# Finding a wanted maximum atomic spin moment among films that contain iron

Which of 8 films that contain iron reaches a maximum atomic spin moment of 3.37 μB, within 0.01 μB? HSE06 calculations in the unnamed code test one candidate at a time. Before these calculations, the crystal structures had been relaxed with r2SCAN. From earlier calculations, the candidates have the following densities of states near the Fermi level:

```
candidate        crystal structure    film  DOS within 0.2 eV of the Fermi level (states/eV per atom)
Fe2Co3Ge(10-10)              P-3m1  10.3 Å                                                       0.16
Al5Fe3(110)                 P4/mmm   4.1 Å                                                       0.26
FeCo4Ni4(001)               I4/mmm   6.9 Å                                                       0.19
GaFe3(311)              Cu3Au type   6.5 Å                                                       0.31
Al3Fe4(101)                 I4/mmm   8.7 Å                                                       0.29
Sr2FeCuSO3(100)             P4/nmm   3.8 Å                                                       0.17
Fe3Pt(311)              Cu3Au type   4.4 Å                                                       0.31
FeSn(10-11)                 P6/mmm  11.5 Å                                                       0.35
```

Since a higher density of states near the Fermi level has mostly meant a smaller maximum atomic spin moment for films that contain iron in earlier results, the next candidate is picked by its density of states near the Fermi level. Sr2FeCuSO3(100) comes first. Its maximum atomic spin moment is 3.86 μB. To come down, the next choice is Al3Fe4(101), whose density of states near the Fermi level of 0.29 states/eV per atom is higher. It gives 3.14 μB. Linear estimate: a density of states near the Fermi level of about 0.25 states/eV per atom. Nearest remaining candidate Al5Fe3(110) (0.26 states/eV per atom), result 2.84 μB. The result for Al5Fe3(110) moved away from the target, against the rule of thumb, so density of states near the Fermi level is not all that counts. The search goes on. Since the result falls short of the target, the next candidate is chosen with a lower density of states near the Fermi level. This is FeCo4Ni4(001), with a density of states near the Fermi level of 0.19 states/eV per atom, and its calculation yields 3.37 μB. The result meets the target of 3.37 μB, which ends the search with this crystal.